Among 12 crystals that contain boron, we search for one with a bulk modulus of 103.67 GPa, within 7.00 GPa. Candidates are calculated one at a time with PET-MAD-S 1.6 in UPET. The volume per atom of each candidate is known from earlier calculations:

```
candidate          volume per atom (Å³)
InBSbN (R3m)                     17.363
AlBSbAs (Cm)                     20.782
Al6BAs6P (Imm2)                  21.200
GaBP2 (Cm)                       15.465
Al5BP2N4 (P3m1)                  12.087
InBAsP (P-4m2)                   18.932
VB2 (P6/mmm)                      7.719
AlInB2Sb4 (P-4m2)                24.512
Al3GaB2N6 (P3m1)                  9.123
AlInB6As4P4 (P1)                 15.042
Al2GaBSb4 (P3m1)                 26.429
Ga2BP3 (Imm2)                    16.977
```

Earlier results for crystals that contain boron show that those with a larger volume per atom mostly have a lower bulk modulus, which guides the choice.

The first candidate is Al2GaBSb4, with a bulk modulus of 57.13 GPa. To raise the result, Al6BAs6P is chosen for its smaller volume per atom of 21.200 Å³. It gives 74.69 GPa. A linear estimate from the last two results gives a volume per atom of about 12.570 Å³. The closest remaining candidate, Al5BP2N4 at 12.087 Å³, yields 155.79 GPa. By a straight line through the two latest results, the target lies near a volume per atom of 17.944 Å³. InBSbN, at 17.363 Å³, is nearest and gives 88.40 GPa. Linear estimation from the last two results suggests a volume per atom near 16.168 Å³. Among the remaining crystals, GaBP2 with 15.465 Å³ is closest and gives 115.02 GPa. A straight line through the last two results puts the target at a volume per atom of about 16.274 Å³. Of those left, Ga2BP3 comes nearest (16.977 Å³) and gives 99.73 GPa. This is within tolerance of the target, 103.67 GPa, so this crystal is the one sought. The search took six runs.